### Finding a target minimum direct gap among crystals that contain boron

Calculations with r2SCAN+SOC in the unnamed code, one candidate at a time, should find which of 11 crystals that contain boron has a minimum direct gap of 4.0 eV within 0.1 eV. The following table shows the mean atomic mass, known in advance for every candidate.

```
candidate  structure  mean atomic mass (u)
ScB3N4         P-43m                    17
ScAl2BN4        P3m1                    21
AgBSe2         I-42d                    69
InBN2            R3m                    38
YB3O6           Ibam                    22
ScGa2BN4        P3m1                    31
ScBN2            R3m                    21
K2ScBO4        F-43m                    25
ScIn2BN4        P3m1                    43
InCu2BSe4        I-4                    71
K2InBO4        F-43m                    33
```

The choice follows a trend from earlier results for crystals that contain boron: those with a higher mean atomic mass mostly have a smaller minimum direct gap.

The search starts with ScIn2BN4, whose minimum direct gap comes out as 0.9 eV.

Too low, so we pick a crystal with a lower mean atomic mass, namely ScB3N4 at 17 u. It yields 4.0 eV.

The crystal thus fulfils the condition, and the search ends after two runs.